From a set of 10 crystals of two elements, a crystal with a band gap of 1.657 eV is sought, with a tolerance of 0.100 eV. The band gap is computed for one candidate at a time using PBE+D3 in GPAW 26.7.0. The mean nearest-neighbour distance of each candidate is known from earlier calculations and is listed below.

| candidate | structure | mean nearest-neighbour distance (Å) |
|---|---|---|
| LaIn3 | Cu3Au type | 3.35 |
| LaSn3 | Cu3Au type | 3.37 |
| Ga2Au | antifluorite | 2.65 |
| ZnF2 | rutile | 2.04 |
| ZnTe | P6_422 | 2.67 |
| SnS2 | I-42d | 2.42 |
| ZnO | wurtzite | 1.99 |
| SiSe2 | Ibam | 2.30 |
| SiO2 | P6_222 | 1.63 |
| GeO2 | P6_222 | 1.76 |

Previous calculations on crystals of two elements show a tendency for the band gap to be smaller when the mean nearest-neighbour distance is larger. This tendency informs the choice of the next candidate.

Starting with LaSn3, the result obtained is 0.000 eV. The value lies below the target. The search therefore moves to Ga2Au, whose mean nearest-neighbour distance of 2.65 Å is smaller, and obtains 0.000 eV. Being below the target, this result points to a crystal with a smaller mean nearest-neighbour distance. ZnF2, whose mean nearest-neighbour distance is 2.04 Å, gives 3.462 eV. The target has been exceeded, which calls for a larger mean nearest-neighbour distance. The next candidate is SnS2, with 2.42 Å, and the result is 1.693 eV. This crystal meets the criterion, and no further candidates need to be examined.